**Finding the pressure at which BeAl (WC type) reaches the wanted density**

This report tracks a search for the pressure that brings the density of BeAl (WC type) to 2.59 g/cm³ within 0.02 g/cm³, using LDA in GPAW 26.7.0. At present, runs can be done only at 0, 4, 8, 12 and 16 GPa.

The first result, at 0 GPa, is 2.42 g/cm³. So far the result is too low, and pressure raises the density. The search therefore moves to 8 GPa, giving 2.59 g/cm³. That lies within tolerance of the target of 2.59 g/cm³. The search ends after two runs.